**A search of crystals that contain nitrogen for a specified transverse speed of sound**

We sought, among 14 crystals that contain nitrogen, a crystal with a transverse speed of sound of 5.4 km/s to within 0.1 km/s. Candidates were calculated one after another with PET-OMat-S using UPET 0.3.1. As a starting point, the table below lists the volume per atom of each candidate as obtained in earlier calculations.

```
candidate          volume per atom (Å³)
AlGaIn4N6 (Cm)                     14.3
Zr2HfTiN4 (Pmm2)                   11.4
MgVN2 (P6_3/mmc)                    9.2
Cu4Se3C4SN4 (R3m)                  19.5
HfTi2CrN4 (Cmmm)                    9.9
In8P3N5 (P3m1)                     19.6
Ta5NbC2N4 (Imm2)                   11.8
TaVN (P4/nmm)                      11.8
Ga4SbAs2N (Pmm2)                   21.4
HfTaNbN3 (P3m1)                    11.2
Al6PN5 (Cm)                        12.0
Hf2Nb3N5 (R-3m)                    11.3
HfTi5N6 (P2/m)                     10.0
CrMo3N2 (C2/m)                     11.6
```

Earlier results establish a tendency within crystals that contain nitrogen: those with a larger volume per atom mostly have a lower transverse speed of sound. The candidates were chosen with this in mind.

1. The first candidate, Hf2Nb3N5, gives a transverse speed of sound of 3.1 km/s.
2. As the result falls short of the target, we turned to a crystal with a smaller volume per atom, namely HfTi2CrN4 (9.9 Å³), which yields 4.2 km/s.
3. To raise the result, we selected a crystal with a smaller volume per atom: MgVN2, at 9.2 Å³. Its calculation yields 5.5 km/s.

With the tolerance met, this crystal is identified as the one sought.